The goal is to find the biaxial strain in the (001) plane at which the in-plane stress of ZrSiO4 (I4_1/amd) comes to 2.5 GPa, give or take 0.6 GPa. The tool for this is PBEsol, run in VASP. Runs were possible at a fixed set of values, namely -1.5, -0.75, +0.75 and +1.5 %.

The first run, at +1.5 %, gives 5.2 GPa.

So far the value is too high. Physics tells us that more stretching needs more tensile stress. That points the search toward −0.75 %. The run there gives −2.9 GPa.

Following a straight line through the last two points leads to about +0.75 %. The nearest setting on offer is +0.75 %, and it yields 2.7 GPa.

This result is close enough to the target of 2.5 GPa. The search is over after three runs.